Exercise: which of 12 crystals that contain gallium has a minimum direct gap of 2.17 eV, within 0.20 eV? The minimum direct gap is calculated one candidate at a time with G0W0@PBEsol in VASP. These calculations start from structures relaxed with PBEsol.

Each candidate's mean atomic mass, known in advance, is given below.

| candidate | structure | mean atomic mass (u) |
|---|---|---|
| Sc2AlGaO6 | P-6m2 | 28.26 |
| AlGaCu2O4 | P-3m1 | 35.97 |
| GaCuCl4 | Cmmm | 45.84 |
| Ga2O3 | R-3c | 37.49 |
| Al2GaSbAs2 | Imm2 | 65.88 |
| ScGaN2 | P-6m2 | 35.67 |
| AlGaO3 | R3 | 28.94 |
| Sc2GaN3 | I4/mmm | 33.61 |
| Al2GaInN4 | P-42m | 36.82 |
| GaP | wurtzite | 50.35 |
| GaAl3N4 | P-43m | 25.84 |
| GaInO3 | P6_3/mmc | 46.51 |

In earlier results for crystals that contain gallium, crystals with a higher mean atomic mass mostly have a smaller minimum direct gap. This rule, which applies to crystals that contain gallium, directs the search.

1. Start with AlGaO3. The result is 6.36 eV.
2. This result is too high. A crystal with a higher mean atomic mass is tried next. That is GaP, with a mean atomic mass of 50.35 u. It gives 2.13 eV.

This crystal is the one sought, and the search ends.